# Searching crystals that contain molybdenum for a wanted density of states near the Fermi level

The goal is to find, among 9 crystals that contain molybdenum, one with a density of states near the Fermi level of 0.570 states/eV per atom to within 0.009 states/eV per atom. We compute the density of states near the Fermi level candidate by candidate, using AM05 in Quantum ESPRESSO. One thing to keep in mind is that the structures were relaxed beforehand with a different method, r2SCAN. What we have to start with is the mean atomic mass of each one:

```
candidate     structure  mean atomic mass (u)
MoSi2            I4/mmm                    51
Ti3Mo2C2N3          R3m                    40
TaRh6Mo           P-6m2                   112
TaPt6Mo           P-6m2                   181
HfMoSi             Ima2                   101
VMoN2             P-3m1                    44
TiMo2       cubic Laves                    80
TaNbMo2P4          Amm2                    74
TaMoN2             Imm2                    76
```

Going by earlier results for crystals that contain molybdenum, those whose mean atomic mass is higher mostly have a density of states near the Fermi level that is higher. That steers the next pick. First up is TaMoN2, at 0.348 states/eV per atom. The result lies below the target. The next candidate therefore has a higher mean atomic mass, namely TaRh6Mo at 112 u, and gives 0.713 states/eV per atom. From a straight line through the last two results, we'd want a mean atomic mass around 98 u. That points to HfMoSi (101 u), with a result of 0.568 states/eV per atom. So the search is over, since this crystal is the one being looked for.